The question was which of 9 crystals that contain germanium has an effective electron mass of 0.45 mₑ, within 0.02 mₑ. I calculated the effective electron mass one candidate at a time with PBEsol in VASP. Relaxation of the structures was done earlier, with PBE.

I have listed the band gap for every candidate below, as known from earlier calculations.

```
candidate   structure  band gap (eV)
Si2GeSnO8        Cmmm            2.1
ZnCdGe2O6          R3            1.6
Zn5Ge3O8           Pm            1.5
Na4SiGeO6          Cm            3.2
ZrHfSiGeO8        I-4            4.0
Ge5SnN8            Pm            1.3
ZrHfSiGeO8         Pm            3.7
SiGeN2O          P2_1            3.6
MgGeN2         P2_1/c            2.2
```

Among crystals that contain germanium, a larger band gap has mostly gone with a larger effective electron mass in earlier results. That steered which candidate I picked next.

1. I started with MgGeN2, which gave 0.24 mₑ.
2. The value was below the target. Going to a larger band gap meant Na4SiGeO6, at 3.2 eV, which gave 0.45 mₑ.

This one fits, and the search ended after two runs.